## Crystals of space group F-43m: search for a set shear modulus

Which of 11 crystals of space group F-43m had a shear modulus of 14 GPa, to within 3 GPa, was determined by calculating one candidate at a time with PBEsol in VASP.

Earlier calculations had already given the volume per atom of every candidate. These values were as follows.

```
candidate,volume per atom (Å³)
CsRbAgSbCl6,29.2
Mg2AlPd,16.4
TiCu4Ru,12.3
TiAlIrW,14.5
LiMgPtSn,16.5
NbFeCoSi,12.2
MnCoOsSi,11.9
ZnTeO4,26.3
LiInPtSn,17.8
HfGeO4,25.1
CsRbPtCl6,28.2
```

In earlier results for crystals of space group F-43m, those with a larger volume per atom had mostly shown a lower shear modulus. The candidates were selected on this basis.

1. The first candidate, TiAlIrW, gave a shear modulus of 85 GPa.
2. The result exceeded the target, and CsRbPtCl6, whose volume per atom was 28.2 Å³, was chosen for its larger volume per atom. It gave 7 GPa.
3. A linear estimate from the last two results placed the target near a volume per atom of 27.0 Å³. The closest remaining candidate was ZnTeO4, at 26.3 Å³, which gave 7 GPa.
4. The result fell short of the target, and HfGeO4, whose volume per atom was 25.1 Å³, was chosen for its smaller volume per atom. It gave 18 GPa.

The search ended without a match. From the results so far and the rule that guided the search, the wanted crystal was expected to have a volume per atom between 25.1 Å³ and 26.3 Å³, but none of the untried candidates fell in that range. The closest result was that of HfGeO4, at 18 GPa.